Using MACE-MPA-0 in MACE 0.3.16, we looked for the pressure at which the volume per atom of VC (rock salt) comes to 8.98 Å³, allowing a deviation of 0.01 Å³. Calculations are available only at 0, 3, 6 and 12 GPa, so the answer is limited to these settings.

Starting at 12 GPa, we obtain 8.70 Å³. Given that pressure lowers the volume per atom, a value that is too low points toward 6 GPa, and the run there gave 8.84 Å³. From a straight line through the two latest points, the target should lie at about 0.0 GPa. The closest setting, 0 GPa, gives 8.98 Å³. This lies within the tolerance around the target of 8.98 Å³, so the search ends after three runs.

All of these runs are collected in the following table in the order in which they were carried out.

```
pressure (GPa)  volume per atom (Å³)
12                              8.70
6                               8.84
0                               8.98
```